The question is at which share of As replaced by P the density of Al4SbAs3 (Amm2) reaches 3.73 g/cm³, within 0.06 g/cm³. Calculations with PET-MAD-S 1.6 in UPET answer it. Runs are available only at 0, 33.3, 66.7 and 100 %.

The search starts at 100 %. The result is 2.96 g/cm³. The starting setting was the most extreme one available. Its value fell short of the target. Settings on the far side do not exist, so the search moved the other way. With 33.3 %, the value is 3.57 g/cm³. The step went the right way. It did not reach the target, so 0 % is next. It gives 3.85 g/cm³. The settings 0 % and 33.3 % are neighbours. The target of 3.73 g/cm³ lies between their results. Neither result is within the tolerance. The closer one is 0 %, with 3.85 g/cm³. A straight line between the two results reaches the target at about 14 %.